Which of 12 crystals of space group P6_3mc has a density of 5.0 g/cm³, within 0.4 g/cm³? Candidates are calculated one at a time with AM05 using VASP 6.6.1.

The table below gives the known mean atomic mass of every candidate.

\begin{tabular}{lr}
\hline
candidate & mean atomic mass (u) \\
\hline
NaSnP & 57.6 \\
ZnTe & 96.5 \\
TaSiC2 & 58.3 \\
ZnS & 48.7 \\
RuWCN & 77.7 \\
ScAuGe & 104.9 \\
ZrC & 51.6 \\
HfC & 95.3 \\
SiC & 20.0 \\
CrRuCN & 44.8 \\
LuAuGe & 148.2 \\
NbSiC2 & 36.3 \\
\hline
\end{tabular}

Candidates are chosen with one trend in mind. In earlier results for crystals of space group P6_3mc, those with a higher mean atomic mass mostly show a higher density.

The first crystal tried is HfC, with a density of 11.2 g/cm³. The last result is too high. A lower mean atomic mass should help, so NbSiC2 (36.3 u) is calculated. It gives 5.0 g/cm³. This matches the target of 5.0 g/cm³ within the tolerance. The search ends with this crystal.